# Finding the pressure at which Al2SeS (R3m) reaches a target band gap

At which pressure does the band gap of Al2SeS (R3m) reach 0.926 eV, within 0.020 eV? Runs with PBE+D3(BJ) in VASP answer this. The choice is limited to 0, 1.5, 3 and 4.5 GPa, since calculations are possible at these settings and at no others.

First, 0 GPa: the run gives 1.244 eV. The search began at the limit of the available settings, and the result there was too high. With only one direction left open, the next run took 1.5 GPa and returned 1.061 eV. By a straight line through the last two runs, the target lies at about 2.6 GPa. Taking the nearest setting, 3 GPa, the result is 0.936 eV. Since the result is within the tolerance, the search ends.